# Finding the biaxial strain in the (001) plane that gives Mg2C3 (Pnnm) the wanted exciton binding energy

Using HSE06+BSE in VASP, we look for the biaxial strain in the (001) plane at which the exciton binding energy of Mg2C3 (Pnnm) equals 0.710 eV to within 0.004 eV. Keep in mind that the geometries come from an HSE06 relaxation carried out beforehand. Keep in mind that calculations are available only at -2, -1, 0, +1 and +2 %, so the answer has to be one of these settings.

The first run, at 0 %, gives 0.680 eV. Too low. To learn which direction helps, we make a second run at −2 % and obtain 0.713 eV. The result lies within the tolerance, and we are done.